This section searches 10 crystals that contain strontium for one whose longitudinal speed of sound is 4.89 km/s, within 0.10 km/s. Each candidate is calculated in turn with PET-MAD-S 1.6 in UPET 0.3.1. For each candidate, the mean nearest-neighbour distance is already known from earlier calculations and is given below.

```
candidate  structure  mean nearest-neighbour distance (Å)
Sr2HfSe4      I4/mmm                               2.7083
Sr2AuP       Heusler                               3.2477
RbKSr2Cl6       Cmmm                               2.9593
SrPdP       P6_3/mmc                               2.6865
SrCa2F6       I4/mmm                               2.3926
SrCaBi          Imm2                               3.3542
BaSrBi          Imm2                               3.5114
Ba2SrSO6       Fm-3m                               2.0037
Sr3SeS2        P-3m1                               3.0497
BaSrF4          R-3m                               2.5392
```

Since earlier results for crystals that contain strontium show that those with a larger mean nearest-neighbour distance mostly have a lower longitudinal speed of sound, the mean nearest-neighbour distance of each candidate offered a guide to where its longitudinal speed of sound would lie.

Sr2HfSe4 is calculated first. Its longitudinal speed of sound is 4.02 km/s. The result lies below the target. The next candidate therefore has a smaller mean nearest-neighbour distance: SrCa2F6, at 2.3926 Å, which gives 6.12 km/s. The last two results, joined by a straight line, point to a mean nearest-neighbour distance of about 2.5775 Å. Running BaSrF4 (2.5392 Å), the nearest remaining, gives 4.81 km/s. The crystal therefore meets the condition, and no further candidates need to be checked.